The target is a mean nearest-neighbour distance of 2.427 Å for Cu6SbAsSe8 (Amm2), within 0.001 Å. The setting to vary is the biaxial strain in the (001) plane. Each run uses PET-OMat-S in UPET. We can run the calculation at -0.75, 0, +0.75 and +1.5 %, and at no other setting.

First run: at 0 %, the value is 2.431 Å. The value so far is too high. We know that stretching a crystal usually moves its atoms apart. The next setting is therefore -0.75 %. It gives 2.427 Å. The result is close enough to 2.427 Å. No further run is needed.